The mean nearest-neighbour distance of AlGa5In2N8 (P3m1) should come to 1.9774 Å (tolerance 0.0007 Å). The biaxial strain in the (0001) plane is varied, and each setting is calculated with PBE in Quantum ESPRESSO. The available settings are -1.6, -0.8, 0, +0.8 and +1.6 %, and no others can be run.

Starting at 0 %, the calculation gives 1.9761 Å.

Stretching a crystal usually moves its atoms apart. With the value too low, that points to +0.8 % as the next setting. Result: 1.9795 Å.

Result: no setting found. The target, 1.9774 Å, lies between what 0 % and +0.8 % give. These two are neighbours and both fall outside the tolerance. Of the two, 0 % is closer, at 1.9761 Å. A linear estimate places the target near +0.31 %.